A search among crystals that contain arsenic for a chosen mean nearest-neighbour distance

The task here is to find, among 15 crystals that contain arsenic, a crystal whose mean nearest-neighbour distance is 2.4460 Å within 0.0300 Å. Each candidate is calculated in turn with PBE in CP2K. The mean atomic mass of each candidate is already known and is listed in the table below.

```
candidate          mean atomic mass (u)
In4AsP3 (P3m1)                       78
In3SbAsN (Cm)                        93
Ga3AsN4 (P3m1)                       43
La2AlAs3 (P-6m2)                     88
Cu2Ru2SbAs (P4mm)                    88
Al4In3As3P4 (R3m)                    57
AlGaSbAs (P3m1)                      73
In4BAs2P3 (R3m)                      71
LaPd2As2 (I4/mmm)                   100
Ga3AsP2 (C222)                       58
Ca2AuAs (Heusler)                    88
LiPbAs (P4_2/mmc)                    96
Ta2As3P (Cm)                        103
PtAs2 (C2/c)                        115
AlGa3As2N2 (P3m1)                    52
```

To guide the choice, we rely on earlier results for crystals that contain arsenic: in these, a higher mean atomic mass is mostly found together with a larger mean nearest-neighbour distance.

1. Our first calculation is for AlGa3As2N2, and the result is 2.1022 Å.
2. Too low. Following the rule of thumb, we move to a higher mean atomic mass and calculate In4AsP3 (78 u), which gives 2.6004 Å.
3. A straight line through the last two results puts the target at a mean atomic mass of about 70 u. Of the candidates left, In4BAs2P3 comes nearest, at 71 u, and it gives 2.4532 Å.

Since the result falls within the tolerance, the search ends with this crystal.